For Co3PtSi2Ge2 (Pm), we look for the pressure at which the lattice parameter b equals 3.28 Å within 0.01 Å. Each run uses rev-vdW-DF2 in CP2K. We can run the calculation only at 0, 3, 6 and 12 GPa.

We begin at 0 GPa and obtain 3.33 Å. So far the value is too high. Given that pressure usually shortens the lattice parameters, the search turns to 6 GPa, where the calculation yields 3.28 Å. This meets the target 3.28 Å within the tolerance and ends the search after two runs.